The biaxial strain in the (001) plane that gives Nb (bcc) a chosen mean nearest-neighbour distance

At what biaxial strain in the (001) plane does the mean nearest-neighbour distance of Nb (bcc) come to 2.886 Å, within a tolerance of 0.003 Å? Calculations with MACE-MPA-0 in MACE 0.3.16 are used to find out. Calculations for this entry are available only at -3, -1.5, 0, +1.5 and +3 %.

The search begins at −3 %, where the result is 2.846 Å. So far the result is too low. It is known that stretching a crystal usually moves its atoms apart, so −1.5 % is the natural next step, and it gives 2.859 Å.

A linear estimate from the last two results puts the target near +1.6 %, so the next run is at +1.5 %, the closest setting available, and gives 2.887 Å. The result lies within the allowed deviation from the target, so the search ends after three runs.